## Which of the crystals of space group Fm-3m has the density of states near the Fermi level we want?

Which of these 9 crystals of space group Fm-3m has a density of states near the Fermi level of 0.98 states/eV per atom, within 0.02 states/eV per atom? We calculate the density of states near the Fermi level for one candidate at a time, using PBEsol in FLEUR MaX-R8.1. Before these calculations, the crystal structures had been relaxed with a different method, PBE. For every candidate, the mean atomic mass is known in advance:

| candidate | mean atomic mass (u) |
|---|---|
| Ba2RuSnO6 | 59.0 |
| Li3Pb | 57.0 |
| Fe3Ge | 60.0 |
| Y2MnFeO6 | 38.5 |
| TiMoPb2O6 | 65.4 |
| Fe3Si | 48.9 |
| Ba2TiRuO6 | 52.0 |
| Cs2TaCl6 | 73.3 |
| Fe3Sn | 71.6 |

For crystals of space group Fm-3m, a higher mean atomic mass mostly goes with a higher density of states near the Fermi level, as earlier results show. That helps us decide which candidate to try.

We start with Fe3Ge. Its density of states near the Fermi level comes out as 0.83 states/eV per atom.

Since the result is too low, the next candidate should have a higher mean atomic mass. We take TiMoPb2O6 (65.4 u) and get 0.39 states/eV per atom.

TiMoPb2O6 moved us away from the target, which the rule of thumb did not predict. This shows that the mean atomic mass is only part of the story. We continue the search. To bring the value up, we go to a crystal with a higher mean atomic mass: Cs2TaCl6, at 73.3 u. This gives 0.99 states/eV per atom.

This is the one we were after, with the target of 0.98 states/eV per atom met, and the search ends after three runs.